## Strain along [110] under uniaxial stress as a means of adjusting the uniaxial stress of SrWO4 (I4_1/a)

We sought the strain along [110] under uniaxial stress at which the uniaxial stress of SrWO4 (I4_1/a) reaches -3.6 GPa, within 0.3 GPa, using r2SCAN calculations in VASP. Runs can be performed at -3, -1.5, +1.5 and +3 %, and at no other setting.

At -1.5 %, the first calculation gave -1.7 GPa.

So far the result is too high. It is known that more stretching needs more tensile stress. The search therefore moves to -3 %. There the value is -3.5 GPa. This meets the tolerance. In total, the search required two runs.